Among 15 crystals of three elements, one with a density of 4.81 g/cm³ within 0.30 g/cm³ is sought. Candidates are calculated one after another using WC in Quantum ESPRESSO. For each candidate, the mean atomic mass is available in advance:

| candidate | structure | mean atomic mass (u) |
|---|---|---|
| La3YO | Pm-3m | 104.33 |
| ZnHg3Te4 | P-43m | 147.19 |
| ScAlO3 | R-3c | 23.99 |
| MnNi2Sn | Heusler | 72.76 |
| TiAlSb2 | P-4m2 | 79.59 |
| TiCrC | R3m | 37.29 |
| CaBe2P2 | P-3m1 | 24.01 |
| LuNiSb | half-Heusler | 118.47 |
| ScAlP2 | P3m1 | 33.47 |
| Cd3SeO2 | P-3m1 | 74.70 |
| Mg3ZnSe4 | P-43m | 56.77 |
| YAsO4 | I4_1/amd | 37.97 |
| ZrHfSe4 | P-4m2 | 97.60 |
| NbWC2 | P-6m2 | 75.19 |
| LaAlO3 | R-3c | 42.78 |

The choice of candidates rests on a trend seen in earlier results for crystals of three elements, where a higher mean atomic mass mostly comes with a higher density.

The initial calculation, for ZnHg3Te4, yields 7.40 g/cm³.

As the result exceeds the target, the next candidate has a lower mean atomic mass. This is LuNiSb, at 118.47 u, which gives 10.00 g/cm³.

The calculation for LuNiSb contradicts the rule of thumb, moving the result away from the target. Other factors besides the mean atomic mass play a role, and the search continues. A result above the target calls for a crystal with a lower mean atomic mass. The next candidate, YAsO4 (37.97 u), gives 4.77 g/cm³.

With its result inside the tolerance, this crystal is the one sought, and no further candidates are examined.